Among 16 crystals of space group Cm that contain phosphorus, a crystal with a minimum optical phonon frequency of 40 cm⁻¹ is sought, with a tolerance of 4 cm⁻¹. Each candidate is calculated in turn, using PET-OMat-S in UPET 0.3.1.

The candidates are listed below together with their bulk modulus. Each value is taken from earlier calculations.

```
candidate       bulk modulus (GPa)
AlB5P2N4                       112
Al4Ga4As3P5                     72
Al5In3Bi2Sb4P2                  45
Al2In6PN7                      115
TaNb3AsP3                      184
Al5BP6                          90
AlB4P5                         127
In4SbAsP2                       47
Al2In4As3P3                     59
AlIn4BAs5P                      58
Al4SbAs2P                       64
AlGa2In2P5                      69
Al3In3As4P2                     60
Al3In3P2N4                     108
Al5GaSbP5                       73
TaNb2P3                        191
```

For crystals of space group Cm that contain phosphorus, earlier results link bulk modulus and minimum optical phonon frequency. Those with a higher bulk modulus mostly have a higher minimum optical phonon frequency. This relation guides the choice.

The first calculation is for TaNb3AsP3. It yields a minimum optical phonon frequency of 134 cm⁻¹.

The result is above the target. The next candidate, Al5GaSbP5, has a lower bulk modulus of 73 GPa and gives 60 cm⁻¹.

Since the result is too high, In4SbAsP2 is chosen next for its lower bulk modulus of 47 GPa. It yields 37 cm⁻¹.

This crystal is therefore the one that was sought.